We determine the biaxial strain in the (010) plane at which SiSn3O8 (Pmmm) attains a band gap of 0.467 eV to within 0.040 eV, using AM05 in SIESTA 5.4.2. The structures used here were obtained from an earlier relaxation with PBE. No setting other than -2, -1, 0, +1 and +2 % can be sampled.

At 0 %, the initial calculation yields 0.545 eV. The value is too high. To learn which way to move, a second run at +1 % is made, giving 0.357 eV. The target of 0.467 eV is bracketed by the neighbouring settings 0 % and +1 %, and no setting lies in between. Of the two, 0 % comes closer with 0.545 eV, still outside the tolerance. Linear interpolation suggests about +0.4 %.